For Al3In2As2P3 (R3m), the biaxial strain in the (0001) plane is sought at which the density comes to 3.84 g/cm³ (within 0.01 g/cm³). The runs use PBEsol in VASP 6.6.1. Runs are possible only at the following settings: 0, +0.8, +1.6 and +2.4 %.

Starting at 0 %, the result is 3.94 g/cm³. So far the value is too high, and stretching a crystal usually lowers its density. Hence the next run uses +1.6 %. Result: 3.85 g/cm³. This matches the target of 3.84 g/cm³ within the tolerance, so the search ends after two runs.